At what strain along [1-100] under uniaxial stress does LaSm (R-3m) reach a volume per atom of 37.27 Å³, within 0.02 Å³? I addressed this with a series of PBE calculations in VASP. Calculations can be carried out only at the following settings: -0.75, 0, +0.75 and +1.5 %.

I started the search at 0 %, which gave 37.08 Å³.

It is known that stretching a crystal usually gives it more volume. As my value so far was too low, I moved to +0.75 %, where the calculation gave 37.28 Å³.

This lies within the tolerance around the target of 37.27 Å³, so I ended the search after two runs.